Aim: among 16 crystals of space group Imm2 that contain sulfur, find one with a band gap of 1.14 eV, within 0.08 eV. Candidates are calculated one by one with PBE in GPAW 26.7.0. The structures used here were relaxed in advance at the PBEsol level. Known in advance for every candidate is its mean atomic mass, given here.

```
candidate   mean atomic mass (u)
Zn3TeSeS                      72
Hg5TeSe2S2                   135
Zn2HgSeS2                     79
Hg2SnTeS2                    119
CsTlP2S6                      59
MgZn2S3                       42
Cd2HgSeS2                     95
Mg3TeSeS                      52
Ti2SO                         36
Cd3TeSeS                      96
ZrHfSi2SeS                    73
Cd2SnSeS2                     81
Cd5SeS4                       77
Mg2HgSeS2                     65
ZnCd2S3                       64
Be2HgSeS2                     60
```

Earlier results suggest a rule for crystals of space group Imm2 that contain sulfur. Those with a higher mean atomic mass mostly show a smaller band gap, and the next candidate is picked accordingly.

The search starts with Cd2HgSeS2, whose band gap comes out at 0.35 eV. Below the target, so the search moves to a lower mean atomic mass. Zn3TeSeS, with 72 u, gives 1.16 eV. This is the crystal in question, and the search ends.